Here I looked for the strain along [001] under uniaxial stress that gives ZrHfC2 (P4/mmm) a volume per atom of 12.78 Å³, allowing a deviation of 0.01 Å³. All runs used PBE in Quantum ESPRESSO. One thing to be aware of is that the setting cannot be varied freely. Runs are possible at -0.5, 0, +0.5 and +1 % and at no other values.

The first run, at 0 %, gives 12.82 Å³. The current result is too high, and stretching a crystal usually gives it more volume. Putting those two together, the next setting to try was -0.5 %. It gave 12.78 Å³. Since this is within the tolerance, the search is finished, with two runs in total.